Of 11 films that contain calcium, I want the one whose electron affinity is 1.62 eV, within 0.07 eV. Calculations with r2SCAN in VASP 6.6.1 are done for one candidate at a time.

The following table shows the band gap of the candidates, as obtained in earlier calculations.

| candidate | crystal structure | film | band gap (eV) |
|---|---|---|---|
| Ca2Si(111) | antifluorite | 4.1 Å | 0.883 |
| CaAs(10-10) | P-62m | 4.5 Å | 0.380 |
| CaSe(001) | rock salt | 14.7 Å | 2.638 |
| CaAgAs(11-20) | P6_3/mmc | 6.6 Å | 0.343 |
| CaSO4(001) | Cmcm | 3.5 Å | 5.629 |
| CaH2(010) | Pnma | 3.6 Å | 4.089 |
| CaBrCl(110) | P2/m | 3.5 Å | 4.750 |
| CaClF(11-20) | P6_3/mmc | 7.9 Å | 6.167 |
| Sr2Ca2BiSbO(100) | I4mm | 9.5 Å | 0.297 |
| CsCaBr3(10-10) | P6_3/mmc | 6.7 Å | 5.063 |
| SrCaCu2P2(11-20) | P-3m1 | 6.0 Å | 0.715 |

The choice is guided by earlier results for films that contain calcium. In these, crystals with a larger band gap mostly have a smaller electron affinity.

I start with CaSO4(001), which gives 1.53 eV.

That is too low, so the next candidate should have a smaller band gap: CsCaBr3(10-10), with 5.063 eV. It gives 1.36 eV.

Against the tendency, CsCaBr3(10-10) moved the value away from the target. Band gap is clearly not all that counts. I continue. Since the value is too low, a smaller band gap is needed. CaH2(010) has 4.089 eV and gives 1.65 eV.

This is the crystal that was looked for, so the search ends here.